At which biaxial strain in the (0001) plane does the strain normal to the plane of MgZn2SeS2 (P3m1) reach 1.56 %, within 0.20 %? Calculations with PBE in ABINIT 10.8.3 answer this. At settings other than -3, -1.5, +1.5 and +3 %, no runs can be done.

At -3 %, the first run gives 2.03 %.

The value so far is too high. Since a crystal that is stretched in a plane usually gets thinner across it, the next run moves to +1.5 %, which gives -0.96 %.

Results at -3 % and +1.5 % lie on either side of the target. At -1.5 %, between them, the value is 1.00 %.

Between -3 % and -1.5 % lies the target, 1.56 %, but neither of these neighbouring settings comes within the tolerance. -3 % gives the closest result, 2.03 %. Interpolating linearly between the two results gives an estimate of about -2.3 %.